Which of 16 crystals of two elements has a density of 4.258 g/cm³, within 0.500 g/cm³? The density is calculated with HSE12 in the unnamed code, one candidate at a time.

Each candidate is listed with its mean atomic mass, which is known beforehand.

```
candidate  structure  mean atomic mass (u)
MgSe       rock salt                    52
Zr3Sn          Pm-3n                    98
AlRu7         I4/mmm                    92
ZnTe       NiAs type                    96
MoN         P6_3/mmc                    55
Mo3Sn          Pm-3n                   102
Y2O3           P-3m1                    45
TeO3            R-3c                    44
CaO        rock salt                    28
AlPd7         I4/mmm                    96
Y2S3           P-3m1                    55
AgPt          P4/nmm                   151
AlIr7         I4/mmm                   172
Ag5Sn            R32                   110
Y2Se3          P-3m1                    83
Ta2N           P-31m                   125
```

Earlier results for crystals of two elements show that a higher mean atomic mass mostly goes with a higher density. This is used to guide the choice of candidates.

A first calculation is made for AgPt, giving 15.537 g/cm³.

Since the result is too high, a lower mean atomic mass is required. The candidate Y2S3 (55 u) gives 3.904 g/cm³.

The search is ended here, since this crystal is the one sought. It was found after two runs.